In this section I look among 17 films with (100) faces for one whose ionisation energy is 4.482 eV, to within 0.100 eV. Each candidate was calculated in turn with PBEsol, using GPAW. From earlier calculations, the mean nearest-neighbour distance of each candidate is already known. I list these values in the following table.

| candidate | crystal structure | film | mean nearest-neighbour distance (Å) |
|---|---|---|---|
| GeO2(100) | Pbcn | 8.7 Å | 1.85 |
| Al2O3(100) | C2/m | 5.7 Å | 1.80 |
| GaIn2Sb3(100) | Imm2 | 4.5 Å | 2.67 |
| AlInBAs3(100) | Imm2 | 3.8 Å | 2.26 |
| KC(100) | Immm | 9.3 Å | 2.09 |
| LiSbTe2(100) | P-42_1m | 11.0 Å | 2.91 |
| Si3C(100) | Pmn2_1 | 6.7 Å | 1.85 |
| Cd2PbS3(100) | Imm2 | 6.3 Å | 2.54 |
| Si2CN4(100) | Aea2 | 5.5 Å | 1.47 |
| BaClF(100) | P4/nmm | 6.5 Å | 2.72 |
| SiO2(100) | I4_1/amd | 5.3 Å | 1.70 |
| Nb2O5(100) | C2/m | 12.9 Å | 1.85 |
| Rb4PCl(100) | Pmn2_1 | 10.7 Å | 3.23 |
| Ga2InAs3(100) | Imm2 | 8.2 Å | 2.48 |
| Cs5Br4Cl(100) | I4/m | 16.9 Å | 3.47 |
| BPS4(100) | I-4 | 5.3 Å | 1.93 |
| MgGeO3(100) | Pnma | 10.3 Å | 1.89 |

Among films with (100) faces, a larger mean nearest-neighbour distance has mostly gone together with a lower ionisation energy in earlier results, and I let this guide my choice.

The first candidate is Si2CN4(100), with an ionisation energy of 6.470 eV. As the value is too high, I went on to AlInBAs3(100), whose mean nearest-neighbour distance of 2.26 Å is larger. The calculation gives 4.495 eV. With this, I have found the crystal sought. The search took two runs.